To find which of 13 crystals that contain fluorine came to a mean nearest-neighbour distance of 2.294 Å, within 0.020 Å, candidates were calculated singly in VASP with PBE. The candidates are listed below with their known mean atomic mass.

| candidate | mean atomic mass (u) |
|---|---|
| BaMgCl2F2 (Cm) | 45.09 |
| Rb2KFeF6 (Fm-3m) | 37.99 |
| RbBF4 (P4/mbm) | 28.71 |
| Cs2NaFeF6 (Fm-3m) | 45.86 |
| TlAsF6 (R-3) | 49.16 |
| FeF3 (R-3c) | 28.21 |
| ZnCdF4 (Cmmm) | 42.30 |
| LiTlF4 (R-3m) | 47.89 |
| Cs2AuF4 (I4/mmm) | 76.97 |
| KCdCO3F (P-6m2) | 32.93 |
| MgPb2F6 (P-3m1) | 61.41 |
| Cr2F5 (C2/c) | 28.43 |
| Cs2CdHgF6 (Fm-3m) | 69.28 |

In earlier results for crystals that contain fluorine, those with a higher mean atomic mass tended to have a larger mean nearest-neighbour distance. Candidates were chosen with this in mind. The first candidate was RbBF4, whose mean nearest-neighbour distance came out as 1.822 Å. The result was too low, so a crystal with a higher mean atomic mass was taken next: MgPb2F6, whose mean atomic mass is 61.41 u. It gave 2.297 Å. As this crystal met the target of 2.294 Å, it was taken as the result of the search.